Out of 16 crystals that contain tin, the goal is one with an elastic constant C12 of 142 GPa, within 5 GPa. Candidates are calculated one after another with MACE-MPA-0+D3(BJ) in MACE.

Previous calculations have already provided the mean nearest-neighbour distance of all candidates, as shown here:

| candidate | structure | mean nearest-neighbour distance (Å) |
|---|---|---|
| ZnCdSn2O6 | R3 | 2.08 |
| GeSn2Se6 | P-31m | 2.63 |
| ZrPtSn | half-Heusler | 2.75 |
| SiSn3Se8 | P-3m1 | 2.66 |
| BaCaSn2O6 | P4/mmm | 2.21 |
| MgSn3O4 | P4mm | 2.14 |
| MgTiCdSnO6 | R3 | 2.01 |
| CdSnO3 | R32 | 2.12 |
| BaSnO3 | cubic perovskite | 2.25 |
| TiSn3Se5S3 | P3m1 | 2.61 |
| GeSn4Se10 | P-3m1 | 2.69 |
| CsSnBr2Cl | P4/mmm | 3.07 |
| ZnSnTe2 | R3m | 2.69 |
| ZnSn3O4 | P4mm | 2.16 |
| ZnSnSe2 | R3m | 2.55 |
| SnSeS | P3m1 | 2.63 |

A rule of thumb from earlier work on crystals that contain tin: where the mean nearest-neighbour distance is larger, the elastic constant C12 is mostly lower. This guides the choice here.

For SiSn3Se8, the first one tried, the elastic constant C12 is 34 GPa.

We are below the target, so I chose MgTiCdSnO6, which has a smaller mean nearest-neighbour distance (2.01 Å). The calculation gives 142 GPa.

So this crystal is the one, found after two runs.